To find the biaxial strain in the (110) plane that gives ScVO4 (I4_1/amd) a minimum direct gap of 3.083 eV within 0.010 eV, I ran a series of r2SCAN calculations with VASP. I could run the calculations only at the following settings: -3, -1.5, 0, +1.5 and +3 %.

At 0 %, the first calculation yielded 2.992 eV.

The value was too low. Since one run alone does not indicate the direction, a second run followed at +3 %, giving 2.883 eV.

A linear estimate from the last two results puts the target near -2.5 %. I used the closest available setting, -3 %, which gave 3.090 eV.

With this value inside the tolerance, I ended the search, having made three runs.